Tuning the volume per atom of WMoN2 (P-3m1) by biaxial strain in the (10-10) plane

I want to know at what biaxial strain in the (10-10) plane the volume per atom of WMoN2 (P-3m1) comes to 10.05 Å³, within 0.01 Å³, and I determine this from MACE-MPA-0 calculations run in MACE. My runs are limited to 0, +0.8, +1.6 and +2.4 %.

The first run, at +1.6 %, gives 10.16 Å³. The value so far is too high. Since stretching a crystal usually gives it more volume, I moved to 0 %, which gave 9.96 Å³. The straight line through the last two results meets the target at about +0.72 %. At +0.8 %, the closest setting, the result is 10.05 Å³. This is close enough to the target of 10.05 Å³, and the search ends after three runs.